Which of 11 crystals that contain barium has a transverse speed of sound of 3.205 km/s, within 0.050 km/s? To answer this, we calculate the transverse speed of sound with MACE-MPA-0 in MACE, one candidate at a time.

We begin with what is already known. Earlier calculations provide the mean nearest-neighbour distance for every candidate, and these values are collected here.

```
candidate                  mean nearest-neighbour distance (Å)
BaZrAl4Si4 (P2/m)                                         2.57
Ba4SrO5 (I4/m)                                            2.68
BaRuO3 (cubic perovskite)                                 2.20
Ba2NbFeO6 (Fm-3m)                                         2.21
Ba2SrTi3O9 (P3m1)                                         2.06
Ba2TaFeO6 (P4/mmm)                                        2.17
BaSrZrRuO6 (Pmmm)                                         2.21
BaSn2PbO6 (P4/mmm)                                        2.24
BaYAu2O5 (P4/mmm)                                         2.25
BaSrAlGa7 (Cm)                                            2.78
BaPdO2 (P4/mmm)                                           2.27
```

The choice is guided by earlier results for crystals that contain barium. In these, a larger mean nearest-neighbour distance mostly comes with a lower transverse speed of sound.

The first candidate is BaSrZrRuO6, with a transverse speed of sound of 3.342 km/s. This is too high, so a crystal with a larger mean nearest-neighbour distance comes next: BaPdO2, with 2.27 Å. It gives 2.458 km/s. Below the target: a smaller mean nearest-neighbour distance is needed, and BaSn2PbO6, at 2.24 Å, gives 3.171 km/s. This matches the target within the tolerance, so this crystal is the one we were looking for.